Finding the pressure that gives Cd3BiP (Cmme) the wanted lattice parameter b

Here's a search for the pressure at which Cd3BiP (Cmme) has a lattice parameter b of 10.578 Å (tolerance 0.002 Å). All runs are PBEsol, done in VASP 6.6.1. For reference, the setup only allows runs at 0, 0.5, 1 and 2 GPa.

The first run, at 0 GPa, gives 10.601 Å.

The current value is too high, and pressure usually shortens the lattice parameters. That makes 0.5 GPa the sensible next step. It gave 10.590 Å.

A straight-line fit to the last two runs points to about 1.05 GPa. The nearest setting is 1 GPa, with a result of 10.578 Å.

That's within the tolerance, so the search is done.